Dependence of the lattice parameter a of InRh (CsCl type) on share of Rh replaced by Ni

The aim is to find the share of Rh replaced by Ni at which the lattice parameter a of InRh (CsCl type) reaches 3.196 Å, within 0.001 Å. Calculations with r2SCAN in the unnamed plane-wave code are used to answer this. Because the runs were restricted to 0, 6.25, 12.5 and 25 %, intermediate settings are not considered here.

At 0 %, the initial calculation yields 3.204 Å.

Because the opening run at the extreme end of the range already produced a value above the target, the search could move in one direction only. At 12.5 % the result was 3.196 Å. Since the target of 3.196 Å is met within the tolerance, the search stops here.